Which biaxial strain in the (001) plane gives Mn2AlCo (F-43m) a maximum zone-centre phonon frequency without LO shift of 268.6 cm⁻¹, within 0.5 cm⁻¹? Runs with MACE-MPA-0 in MACE 0.3.16 are used to find it. Runs are available only at 0, +0.8, +1.6 and +2.4 %.

Run one is at 0 % and gives 277.5 cm⁻¹.

The starting setting was the most extreme one available. Its value exceeded the target. Settings on the far side do not exist, so the search moved the other way. With +0.8 %, the value is 274.4 cm⁻¹.

The last two runs, joined by a straight line, point to about +2.30 %. The next run is at +2.4 %, the nearest setting. It gives 268.5 cm⁻¹.

This is within the tolerance of the target, so the search stops.